This memo tracks a search: for LaYO3 (P3m1), what pressure brings the mean nearest-neighbour distance to 2.254 Å within 0.003 Å? Each run uses LDA in CP2K. We can run the calculations at 0, 5, 10 and 20 GPa and at no other settings.

The first run, at 5 GPa, gives 2.273 Å. So far the result is too high. We know that pressure usually brings the atoms closer together, so that points to 20 GPa as the next setting. It gives 2.226 Å.

From the last two runs, a linear estimate lands at about 11.1 GPa. The closest setting we can use is 10 GPa. Result: 2.255 Å. Close enough to the target of 2.254 Å, so we are done after three runs.